**Screening crystals that contain hafnium for a required effective hole mass**

Among 11 crystals that contain hafnium, we want the one whose effective hole mass lies within 0.050 mₑ of 0.568 mₑ. We calculate the effective hole mass for one candidate at a time with PBEsol, using VASP. Earlier calculations give the following values of band gap for the candidates:

| candidate | structure | band gap (eV) |
|---|---|---|
| Hf3Si3N8 | R3 | 2.72 |
| Ba2ZrHf2TiPb2O12 | Fmmm | 2.76 |
| ZrHf5Ni3Pt3Ge6 | Pmm2 | 0.35 |
| Ca3Zr2HfN6 | C2/m | 0.37 |
| HfW2SnO10 | Pm | 1.64 |
| HfGe2SnO8 | Cmm2 | 1.79 |
| ZrHf2N4 | spinel | 0.67 |
| BaHfBi2O6 | R32 | 0.60 |
| Ba2ZrHfS6 | P2_1/c | 1.00 |
| BaHfIn2O6 | P4/mmm | 0.95 |
| CaHf2PbO6 | Pmm2 | 3.25 |

Earlier results for crystals that contain hafnium show that those with a larger band gap mostly have a larger effective hole mass. We use this to guide the choice of the next candidate.

First up is Ca3Zr2HfN6, with a calculated effective hole mass of 0.390 mₑ.

To bring the value up toward the target, we try a larger band gap. ZrHf2N4, at 0.67 eV, gives 0.597 mₑ.

This crystal meets the target of 0.568 mₑ within the tolerance, so it is the one we were looking for, found after two runs.